Tuning the transverse strain of InAlN2 (P3m1) through the strain along [0001] under uniaxial stress

At which strain along [0001] under uniaxial stress does the transverse strain of InAlN2 (P3m1) come to -0.361 %, within 0.080 %? This is answered with calculations using PBE+D3(BJ) in VASP 6.6.1. The choice is limited to -3, -1.5, +1.5 and +3 %, because runs were possible only at these settings.

We start at -3 %, which gives 0.897 %. Up to this point the value was too high. It is known that a crystal that is stretched in one direction usually shrinks across it, so the search moved to +1.5 % and obtained -0.377 %. This meets the target within the tolerance, which ended the search.